For GaN (wurtzite), the pressure giving a volume per atom of 11.47 Å³ within 0.02 Å³ is sought through MACE-MPA-0 calculations in MACE 0.3.16. We considered exclusively the values 0, 1.5, 3, 4.5 and 6 GPa.

We start at 0 GPa and obtain 11.68 Å³. The value so far is too high. Since pressure lowers the volume per atom, the next run uses 3 GPa and gives 11.46 Å³. This value is within the tolerance, and the search stops here after two runs. An interpolation between the runs places the exact value of 11.47 Å³ near 2.86 GPa.